Screening crystals of space group P-6c2 for a target band gap on the k-point mesh

The search covers 12 crystals of space group P-6c2. For each candidate, VASP calculates the band gap on the k-point mesh with PBE+U. The target is 1.6 eV, with a tolerance of 0.1 eV. Zero stands for any gap under 0.1 eV.

For all candidates, the mean atomic mass is known in advance. It is listed in the following table.

```
candidate  mean atomic mass (u)
CsZn3CoF9                  39.9
CsZn3FeF9                  39.7
RbZn3FeF9                  36.3
NaZn3FeF9                  31.9
CsMnBe3F9                  27.6
KZn3FeF9                   33.0
KMnP3O9                    23.6
RbVSn3O9                   45.5
KNiAs3O9                   33.3
TaCr3TlO9                  49.0
KNiN3O9                    20.3
RbCaV3O9                   30.2
```

Among crystals of space group P-6c2, a higher mean atomic mass mostly goes with a smaller band gap on the k-point mesh. The search uses this to choose the next candidate.

The search starts with CsMnBe3F9. The result is 5.1 eV. This result is too high. The next candidate therefore has a higher mean atomic mass. It is RbVSn3O9, with a mean atomic mass of 45.5 u. Its result is 1.6 eV. This crystal is the one that was looked for. The search ends here.